Which pressure brings the band gap of RbScTi2O6 (I-42m) to 3.96 eV within 0.01 eV? Runs with GLLB-SC in GPAW answer this. Geometries were taken from an earlier relaxation with r2SCAN. Calculations exist for 0, 2.5, 5 and 10 GPa and for no other settings.

At 10 GPa, the first run gives 4.10 eV. The first run used an end setting and gave a value that was too high. Only settings on one side remain. The next is 5 GPa, which gives 4.01 eV. A linear estimate from the last two runs points to about 2.2 GPa. We run the nearest setting, 2.5 GPa, and get 3.96 eV. That is close enough to 3.96 eV. The search stops after three runs.